We go through 10 crystals that contain copper one at a time, computing the elastic constant C12 with PET-MAD-S 1.6 in UPET, until one lands within 2.0 GPa of 97.3 GPa. For each candidate, the formation energy is already known from earlier calculations. The table collects these values.

| candidate | structure | formation energy (eV/atom) |
|---|---|---|
| CuAgSi | P6_3/mmc | 0.234 |
| CuAgPdBi | F-43m | 0.118 |
| Cu2SeS | P3m1 | −0.241 |
| InCuAgPd | F-43m | −0.165 |
| MgCuSe2 | P3m1 | −0.725 |
| LiCu2SbS4 | I-42m | −0.567 |
| TiAl2Cu | P3m1 | −0.063 |
| Cu9Au2Pt | P-3m1 | −0.077 |
| TlCuTe2 | I-42d | −0.195 |
| Cu5SeS4 | R3m | −0.276 |

For crystals that contain copper, earlier results link a higher formation energy to a higher elastic constant C12 in most cases. That guides which candidate comes next.

We begin the search at Cu5SeS4, which yields 76.3 GPa.

Below target, so a higher formation energy is next: Cu9Au2Pt (−0.077 eV/atom) gives 98.0 GPa.

That matches 97.3 GPa, and the search ends with this crystal after two runs.